We calculate the effective hole mass of 14 crystals of space group P-4m2 that contain oxygen one by one with PBEsol in VASP 6.6.1 until one lands within 0.09 mₑ of 0.72 mₑ. We already know the minimum direct gap of each candidate from earlier calculations, listed here.

\begin{tabular}{lr}
\hline
candidate & minimum direct gap (eV) \\
\hline
Li4Ti2SiGeO10 & 3.752 \\
Zr3GeO8 & 1.090 \\
NbInO4 & 2.333 \\
HfSnO4 & 2.029 \\
Li4Ti2SiPbO10 & 1.974 \\
NbBiO4 & 0.829 \\
Si2GeSnO8 & 3.384 \\
Hf4SiGeSn2O16 & 3.263 \\
Zr2Hf4SiGeO16 & 3.870 \\
ScNbO4 & 2.175 \\
CaZnO2 & 1.850 \\
Al2CO & 1.247 \\
Zr2HfGeO8 & 1.109 \\
ZrSeO & 0.815 \\
\hline
\end{tabular}

Earlier results for crystals of space group P-4m2 that contain oxygen show that a larger minimum direct gap mostly goes with a larger effective hole mass. This guides the choice of the next candidate.

The first calculation, for HfSnO4, returns an effective hole mass of 1.72 mₑ.

Above target. Next comes ZrSeO, with a smaller minimum direct gap (0.815 eV), and the result is 0.52 mₑ.

The straight line through the two latest results hits the target near a minimum direct gap of 1.017 eV. Zr3GeO8, at 1.090 eV, is the nearest remaining choice and returns 1.28 mₑ.

A straight line through the last two results puts the target at a minimum direct gap of about 0.887 eV. The closest remaining candidate is NbBiO4, at 0.829 eV, and it gives 0.76 mₑ.

That value meets the target, which identifies this crystal and ends the search.